**Finding a crystal with a given mean nearest-neighbour distance among crystals of space group C2/m**

The task: find one of 14 crystals of space group C2/m whose mean nearest-neighbour distance is 2.592 Å, within 0.040 Å. We calculate candidates one by one with r2SCAN in VASP.

The mean atomic mass needs no new calculation. The table shows it for each candidate.

| candidate | mean atomic mass (u) |
|---|---|
| HfTiGe2O8 | 41.63 |
| Cr2Al2C3 | 27.71 |
| SiGe3O8 | 31.16 |
| Nb2W5 | 157.86 |
| In4TeS3 | 85.38 |
| HfSnO4 | 60.20 |
| Ti2Ta2Nb2C3 | 75.50 |
| LaSc6GaN8 | 36.90 |
| ScAlCu2O4 | 32.88 |
| HfO2 | 70.16 |
| Cd4PbSe5 | 105.17 |
| Sr2ScRuO6 | 41.73 |
| Sn6Te2SeS3 | 95.22 |
| K5Br2Cl3 | 46.16 |

Earlier data on crystals of space group C2/m show a trend. Those with a higher mean atomic mass mostly also have a larger mean nearest-neighbour distance. We let this trend guide the search. First we calculate Sn6Te2SeS3. We get 2.861 Å. We need a lower value, so we move to a lower mean atomic mass. Ti2Ta2Nb2C3 has 75.50 u and gives 2.146 Å. The linear estimate gives a mean atomic mass of about 87.80 u. Of the crystals left, In4TeS3 lies nearest, at 85.38 u. We get 2.578 Å. This is within the tolerance of the target, and the search stops after three runs.